**Tuning the volume per atom of CdHgTeSe (Pmm2) by varying the biaxial strain in the (010) plane**

Using PET-MAD-S 1.6 in UPET, we searched for the biaxial strain in the (010) plane at which the volume per atom of CdHgTeSe (Pmm2) came to 32.287 Å³, within 0.070 Å³. We were able to run the calculations at -4.5, -3, -1.5 and 0 % and at no other settings.

The first setting tried was -3 %, and the result was 31.299 Å³.

At this point the value was too low. From physics, stretching a crystal usually gives it more volume. Following this, 0 % was run next and gave 32.276 Å³. This was within the tolerance of the target, so the search ended.